The goal is a density of 12.31 g/cm³ for TaAs (I4_1md), within 0.01 g/cm³, by adjusting the biaxial strain in the (001) plane. The runs below were done with PBE in VASP. Only the following settings can be run: -2.25, -1.5, -0.75 and 0 %.

At −0.75 % the result is 12.12 g/cm³.

So far the result is too low, and because stretching a crystal usually lowers its density, the search moves to −2.25 %. That run gives 12.30 g/cm³.

That counts as a match for the target, and the search is finished after two runs.